## Search among crystals that contain zinc for a target effective electron mass

This entry searches 13 crystals that contain zinc for an effective electron mass of 0.146 mₑ within 0.010 mₑ. Each candidate is calculated in turn with LDA in CP2K. The geometries were relaxed with PBE prior to these calculations. The table lists the minimum direct gap of every candidate, taken from earlier calculations.

| candidate | structure | minimum direct gap (eV) |
|---|---|---|
| MgZnSe2 | R3m | 1.256 |
| MgZnCdO3 | P3m1 | 0.809 |
| MgZnSi2N4 | P2_1 | 3.945 |
| ZnCd5Se6 | R3 | 0.319 |
| MgZn4Se4S | R3m | 1.087 |
| Zn4AlInO7 | P6_3/mmc | 1.078 |
| Zn2P2O7 | C2/m | 3.929 |
| MgZn2CdO4 | Cm | 0.673 |
| LaZnTlMoO6 | F-43m | 1.940 |
| MgZn4O5 | R3m | 0.798 |
| Mg2ZnCdO4 | Pm | 1.009 |
| Mg2ZnTe2S | P3m1 | 0.350 |
| Mg3Zn2O5 | R-3m | 2.061 |

In earlier results for crystals that contain zinc, those whose minimum direct gap is larger mostly have a larger effective electron mass. The selection follows this rule, restricted to crystals that contain zinc.

MgZnCdO3 comes first and gives 0.177 mₑ. The result exceeds the target. Next is MgZn2CdO4, whose minimum direct gap is smaller at 0.673 eV, and it gives 0.141 mₑ. With this result the crystal meets the target of 0.146 mₑ, after two runs in all.